**Searching crystals of space group C2/m that contain selenium for a chosen density**

Using r2SCAN+D3(BJ) in VASP, we search 14 crystals of space group C2/m that contain selenium for one with a density of 5.7 g/cm³, allowing a deviation of 0.1 g/cm³. Candidates are calculated one at a time. For every candidate, the mean atomic mass is already known. It is given in the following table.

<table>
<tr><th>candidate</th><th>mean atomic mass (u)</th></tr>
<tr><td>Mo2SeS3</td><td>61</td></tr>
<tr><td>GeSeS</td><td>61</td></tr>
<tr><td>MoSeS</td><td>69</td></tr>
<tr><td>BiSbTe2Se</td><td>133</td></tr>
<tr><td>Ga2Se5</td><td>76</td></tr>
<tr><td>NbWSe4</td><td>99</td></tr>
<tr><td>ZrSeS</td><td>67</td></tr>
<tr><td>BiSe2</td><td>122</td></tr>
<tr><td>In3Se4</td><td>94</td></tr>
<tr><td>Pt3SnSe8</td><td>111</td></tr>
<tr><td>Sb4Te3Se3</td><td>111</td></tr>
<tr><td>GeSn2Se6</td><td>87</td></tr>
<tr><td>Bi2TeSeS</td><td>131</td></tr>
<tr><td>HfTeSe</td><td>128</td></tr>
</table>

Earlier results for crystals of space group C2/m that contain selenium show that those with a higher mean atomic mass mostly have a higher density. We use this to guide the choice of the next candidate. The first candidate is Ga2Se5, with a density of 5.1 g/cm³. Too low. The next choice is GeSn2Se6, with a higher mean atomic mass of 87 u, and it yields 5.7 g/cm³. The search ends here, as this crystal matches what we were looking for.